Search over biaxial strain in the (001) plane for NbAlPb2O6 (P4/mmm). Goal: minimum direct gap = 1.024 eV within 0.009 eV. Runs: PBE, Quantum ESPRESSO 7.5. Runs are available only at -1, 0, +1 and +2 %.

Start at +2 %. Result: 0.843 eV.

Result of the first run is below the target. That run already sat at the limit of the range, so the search can only move one way. +1 % gives 0.894 eV.

A line through the last two results gives about −1.5 %. Nearest setting is −1 %, result 1.026 eV.

The result is close enough to 1.024 eV. Search ends.